Sought is a crystal among 11 crystals that contain phosphorus whose density lies within 0.1 g/cm³ of 5.2 g/cm³. Calculations use LDA in VASP 6.6.1, one candidate after another.

For all candidates, the mean atomic mass is given below:

| candidate | structure | mean atomic mass (u) |
|---|---|---|
| NaAg2PS4 | P-42_1m | 49.7 |
| TaNbP2 | Pc | 84.0 |
| Al5AsP4 | R3m | 33.4 |
| YZn3As2P | P-6m2 | 66.6 |
| In2AsP | R-3m | 83.9 |
| Mg2SnPBr3 | P4/mmm | 62.6 |
| ZnBeGe2As2P2 | C2 | 53.9 |
| Ga2SbP | R3m | 73.0 |
| Al2Ga3As4P | Cm | 59.4 |
| Zr3P4 | I-43d | 56.8 |
| Al3AsP2 | P3m1 | 36.3 |

Since earlier results for crystals that contain phosphorus mostly pair a higher mean atomic mass with a higher density, this trend directs the search. Starting with Al2Ga3As4P, the result is 4.5 g/cm³. Below the target: a higher mean atomic mass is needed, and YZn3As2P, at 66.6 u, gives 4.5 g/cm³. The result lies below the target, so In2AsP, whose mean atomic mass is higher at 83.9 u, is tried. It gives 6.6 g/cm³. Next comes Ga2SbP, whose mean atomic mass of 73.0 u is nearest to 72.4 u, where a straight line through the last two results reaches the target. It gives 5.1 g/cm³. This is the crystal that was looked for, so the search ends here.